We want the biaxial strain in the (0001) plane at which MgCd2Te2Se (P3m1) has a density of 4.77 g/cm³, within 0.01 g/cm³. To find it, runs are made with PBE in VASP 6.6.1. The choice of settings is limited to -1, 0, +1 and +2 %, and no further values can be calculated.

Starting at 0 %, we obtain 4.85 g/cm³.

The value so far is too high. Since stretching a crystal usually lowers its density, the next setting to try is +2 %, which gives 4.73 g/cm³.

The last two points, joined by a straight line, reach the target at about +1.3 %. The closest available setting, +1 %, gives 4.79 g/cm³.

The search ends without a setting that fits. Between +1 % and +2 %, which sit next to each other among the available settings, the results bracket 4.77 g/cm³ but both miss the tolerance. The nearer one is +1 %, giving 4.79 g/cm³, and a straight-line estimate places the target at about +1.3 %.